## A target density among crystals that contain nitrogen

We now seek, among 13 crystals that contain nitrogen, a crystal with a density of 7.67 g/cm³, allowing 0.30 g/cm³. The density is obtained with PBEsol in VASP for one candidate after another. Before any calculation, we have the mean atomic mass of each candidate, as listed below.

\begin{tabular}{lr}
\hline
candidate & mean atomic mass (u) \\
\hline
AlGaIn2N4 (Pc) & 47.8 \\
TaAlN (P4/nmm) & 74.0 \\
VMo3N4 (P-3m1) & 49.4 \\
Ta2N (P-31m) & 125.3 \\
Zr2CN (Pmmn) & 52.1 \\
ZrHf4CN4 (R3m) & 87.3 \\
Nb2AlN3 (P-6m2) & 42.5 \\
In3AsPN (P3m1) & 77.4 \\
ZrHf2W2N5 (Imm2) & 88.6 \\
Y2Sc3GaN6 (R3) & 38.9 \\
ZrHf2CN (R3m) & 94.8 \\
TaNb5N6 (R3) & 60.8 \\
Cr2Mo2CN3 (P-6m2) & 43.7 \\
\hline
\end{tabular}

Within crystals that contain nitrogen, earlier results show a higher mean atomic mass mostly paired with a higher density, and this is what guides the choice here.

We begin with Y2Sc3GaN6 and obtain 4.58 g/cm³. Since the value is too low, the next candidate is TaNb5N6, with a higher mean atomic mass of 60.8 u. Its result is 7.86 g/cm³. Since the result is within the tolerance, the search has found its crystal.